Tuning the volume per atom of Nb3WO8 (C2/m) by strain along [010] under uniaxial stress

This experiment determines, with PBE in CP2K, the strain along [010] under uniaxial stress at which Nb3WO8 (C2/m) has a volume per atom within 0.008 Å³ of 11.714 Å³. Only the settings -1.5, -0.75, 0, +0.75 and +1.5 % are available for the calculations.

Run 1, at 0 %, gives 11.794 Å³. The current result is too high. It is known that stretching a crystal usually gives it more volume, so the search moves to -1.5 %, where the value is 11.712 Å³. This is within the tolerance, and the search ends. Interpolated between neighbouring runs, exactly 11.714 Å³ falls at about -1.463 %.